How the biaxial strain in the (0001) plane can bring Ti2GeC (P6_3/mmc) to a wanted volume per atom

This part of the report searches for the biaxial strain in the (0001) plane that gives Ti2GeC (P6_3/mmc) a volume per atom of 13.284 Å³, within 0.030 Å³, based on calculations with r2SCAN in the unnamed code. Only the settings 0, +1, +2 and +3 % were available for the runs.

The search begins at +2 %, where the result is 13.671 Å³.

It is known that stretching a crystal usually gives it more volume. As the current value was too high, this pointed towards 0 %, and that run returned 13.296 Å³. That is within the tolerance, so this run concluded the search.